**Which of the crystals that contain selenium has the minimum direct gap we are after?**

We are looking for a crystal with a minimum direct gap of 0.76 eV, within 0.10 eV, among 10 crystals that contain selenium. The minimum direct gap of each candidate is calculated with SCAN in VASP, one by one. These calculations start from structures that had already been relaxed with another method, PBEsol.

To guide the search, the mean atomic mass of each candidate is listed below:

| candidate | structure | mean atomic mass (u) |
|---|---|---|
| Zn7Se2S5 | I-4m2 | 55 |
| CaCu2SnSe4 | I-4 | 75 |
| Bi2SeO2 | I4/mmm | 106 |
| Mg7Se2S5 | I-4m2 | 35 |
| Mg2CrSeO8 | Amm2 | 26 |
| SnPbTeSe | R3m | 133 |
| ZnIn2Se4 | Aem2 | 87 |
| Mg2Pb3SeS4 | R3m | 88 |
| Pb4Se3S | I4/mmm | 137 |
| LaYSe3 | P3m1 | 93 |

Earlier results for crystals that contain selenium offer a useful guide: those with a higher mean atomic mass mostly have a smaller minimum direct gap.

The first candidate is LaYSe3, with a minimum direct gap of 2.05 eV.

That is too high, so the next pick has a higher mean atomic mass: SnPbTeSe, at 133 u. It gives 0.19 eV.

The result is below the target, so we turn to a crystal with a lower mean atomic mass, namely Bi2SeO2 (106 u), which gives 1.75 eV.

So the search closes without a find. To reach the target of 0.76 eV, the guiding rule and the numbers gathered so far call for a mean atomic mass between 106 u and 133 u. None of the candidates left to try sits there, and the nearest value we saw was 0.19 eV, for SnPbTeSe.